### Na4AgBr2F3 (Immm): finding the strain along [010] under uniaxial stress that gives the wanted density

This page records a search for the strain along [010] under uniaxial stress that brings the density of Na4AgBr2F3 (Immm) to 3.893 g/cm³ (tolerance 0.005 g/cm³), using PET-MAD-S 1.6+D3(BJ) in UPET 0.3.1. Runs are possible at -2, -1, 0, +1 and +2 % and at no other settings.

First run: 0 %, result 3.882 g/cm³. The result so far is too low. Since stretching a crystal usually lowers its density, I moved to -2 %, which gives 3.930 g/cm³. Since -2 % and 0 % bracket the target, the next run is at -1 %, between them, giving 3.906 g/cm³. No available setting hits the target. The results for -1 % and 0 % bracket 3.893 g/cm³, yet both miss the tolerance. I note 0 % as the closest, at 3.882 g/cm³, and a linear interpolation puts the target at roughly -0.5 %.